At what share of Sn replaced by Pb does the density of BaSnS2 (P2_1/c) reach 5.2 g/cm³ within 0.1 g/cm³? Runs with r2SCAN in VASP settle this. Calculations are available only at 0, 25, 50, 75 and 100 %, so the answer must be chosen from these settings.

The first run, at 100 %, gives 5.4 g/cm³. The value from the first run, made at a limiting setting, exceeds the target. The search therefore continues on the only side left, where 75 % gives 5.2 g/cm³. This agrees with the target of 5.2 g/cm³ within the tolerance, so the search ends after two runs.